The task is to find the share of Si replaced by Ge that brings the volume per atom of CdSiAsP (Cc) to 22.3 Å³, within 0.1 Å³. Each run is a calculation with PBEsol in VASP. The allowed settings are 0, 25, 50, 75 and 100 %, and no others.

A first calculation at 100 % yields 23.5 Å³. The first setting lies at the end of the range. Its value is too high. So the search continues on the one side that is left, with 75 %. This gives 23.2 Å³. A straight line through the last two runs reaches the target at about 0 %. The nearest available setting is 0 %. It gives 22.3 Å³. That is close enough to 22.3 Å³. No further run is needed.

The next table summarizes the runs described so far. They are listed in the order in which they were carried out.

| share replaced (%) | volume per atom (Å³) |
|---|---|
| 100 | 23.5 |
| 75 | 23.2 |
| 0 | 22.3 |